How we set the band gap of W3MoS8 (P-6m2) by changing the strain along [0001] under uniaxial stress

We used PySCF with LDA to work out which strain along [0001] under uniaxial stress gave W3MoS8 (P-6m2) a band gap of 0.577 eV, allowing 0.010 eV either way. The geometries came from an earlier relaxation with PBE+D3(BJ). Only the settings -1.2, 0, +1.2 and +2.4 % are admissible for the calculations.

To begin with we ran at 0 %, and the result was 0.642 eV. Since the result was too high and one run said nothing about the direction, the next run went at -1.2 %. It came out at 0.572 eV. This result was close enough to the target of 0.577 eV, and the search ended after two runs.